For Hf2TiN3 (Immm), the goal is a density of states near the Fermi level of 0.721 states/eV per atom within 0.010 states/eV per atom, and the thickness of a film with (001) faces that gives it is sought through PBEsol calculations in VASP. The available settings were limited to 4.7, 9.4, 14 and 18.7 Å.

At 14 Å, the first run yields 0.507 states/eV per atom. The result lies below the target. To find out which way to move, the next run is made at 18.7 Å, which gives 0.487 states/eV per atom.

Reversing direction, the next run is made at 4.7 Å and gives 0.721 states/eV per atom. Here the target of 0.721 states/eV per atom is met within the tolerance, after three runs in total.

The complete set of runs, in the order in which they were made, is given in the table below.

| thickness (Å) | DOS within 0.2 eV of the Fermi level (states/eV per atom) |
|---|---|
| 14 | 0.507 |
| 18.7 | 0.487 |
| 4.7 | 0.721 |